The aim is to determine the pressure at which the volume per atom of LiI (rock salt) reaches 25.088 Å³ to within 0.200 Å³. The question is addressed through calculations with r2SCAN+SOC in VASP. Runs were possible at 0, 1, 2, 3 and 4 GPa only, and the discussion below is confined to these settings.

The search begins at 0 GPa, where the result is 27.276 Å³. At 2 GPa, the calculation gives 25.183 Å³. This setting was selected because the preceding value was too high and because pressure lowers the volume per atom. With this result, the target of 25.088 Å³ is met within the tolerance, and the search concludes after two runs.